For BaBiO3 (C2/m), the biaxial strain in the (001) plane required for a density of 7.988 g/cm³ within 0.020 g/cm³ is located by successive PBEsol runs in VASP. Calculations are available only at the following settings: -1.5, 0, +1.5 and +3 %.

An initial run at +1.5 % gives 7.868 g/cm³.

The result so far is too low. Given that stretching a crystal usually lowers its density, 0 % is chosen next and yields 7.992 g/cm³.

This meets the target of 7.988 g/cm³ within tolerance, and the search stops.